## Sifting through crystals that contain aluminium in pursuit of a given formation energy

Calculations with MACE-MPA-0 in MACE, made one candidate at a time, are used to find which of 9 crystals that contain aluminium reaches a formation energy of −0.3651 eV/atom, within 0.0800 eV/atom.

For each candidate, the volume per atom has already been calculated. Those values are as follows.

| candidate | structure | volume per atom (Å³) |
|---|---|---|
| ZrAlIn2BO6 | R3m | 15.77 |
| Al2Co | I4_1/amd | 14.00 |
| YZnAlPd | F-43m | 18.42 |
| ScZr3Al12 | P4mm | 17.21 |
| Al7Cu | Cmmm | 15.79 |
| Al4In2Sb3As3 | Cm | 28.22 |
| AlGa3InBP6 | P1 | 20.00 |
| AlInSO2 | P1 | 16.64 |
| Mg2Al3GaO8 | C2/m | 9.83 |

Previous results for crystals that contain aluminium suggest a useful rule: where the volume per atom is larger, the formation energy is mostly higher too. The search makes use of this.

The search opens with AlInSO2, and the result is −1.8197 eV/atom.

Too low, so we turn to a larger volume per atom, choosing AlGa3InBP6 (20.00 Å³), which gives −0.2980 eV/atom.

This crystal is the one the search set out to find.